The task is to find the strain along [010] under uniaxial stress at which the minimum direct gap of AlIn3N4 (C2/m) reaches 0.78 eV, within 0.01 eV. PBE calculations in VASP provide the answer. The available runs cover -1, 0, +1 and +2 % and no settings in between.

Starting at +1 %, the result is 0.65 eV. With the value too low and only one run done, we test 0 % to find the direction. It returns 0.71 eV. The linear estimate from the last two runs puts the target near -1.2 %. We run the closest setting, -1 %, and get 0.77 eV. This lies within the tolerance around the target of 0.78 eV, so the search stops after three runs.